Using GPAW with PBE, we search for the strain along [0001] under uniaxial stress at which BaAgAs (P6_3/mmc) has a volume per atom of 28.25 Å³, to within 0.03 Å³. Runs can be done at -1.5, -0.75, 0, +0.75 and +1.5 %, but not at any setting in between or beyond.

We start at 0 % and get 28.51 Å³. The current result is too high. Given that stretching a crystal usually gives it more volume, the setting -0.75 % is the sensible next step, and it yields 28.37 Å³. A linear estimate from the last two runs points to about -1.39 %. We use -1.5 %, the nearest setting we can run, and obtain 28.23 Å³. That falls close enough to 28.25 Å³, and the search is done.